### Finding a target elastic constant C12 among crystals of two elements

Using SevenNet-0 in SevenNet, the elastic constant C12 was calculated for one candidate at a time, to find which of 12 crystals of two elements reaches 62.0 GPa, within 7.0 GPa.

Below, each candidate is listed with its volume per atom as found in earlier calculations.

\begin{tabular}{lr}
\hline
candidate & volume per atom (Å³) \\
\hline
Zr3Ga (Cu3Au type) & 20.750 \\
Ni2Ru3 (P4/mmm) & 12.773 \\
InSb (wurtzite) & 36.554 \\
Co3Pd (P-6m2) & 12.318 \\
NbMo2 (I4/mmm) & 16.728 \\
Ti3Mo2 (R-3m) & 16.074 \\
PtPb2 (P31m) & 27.332 \\
Ge3Sn5 (P-43m) & 31.776 \\
GeSn (wurtzite) & 30.010 \\
HfZn2 (cubic Laves) & 16.588 \\
Fe3Pt (Cu3Au type) & 13.077 \\
SiGe (zinc blende) & 21.911 \\
\hline
\end{tabular}

Earlier results for crystals of two elements show that those with a larger volume per atom mostly have a lower elastic constant C12. This guides the choice of the next candidate.

The search begins with GeSn, which gives 32.5 GPa.

The value falls short, which points to a crystal with a smaller volume per atom. Next is PtPb2 (27.332 Å³), giving 35.2 GPa.

Below the target, so the search turns to a smaller volume per atom. For SiGe, with a volume per atom of 21.911 Å³, the result is 58.3 GPa.

So this is the crystal we were after, and no further candidates need checking.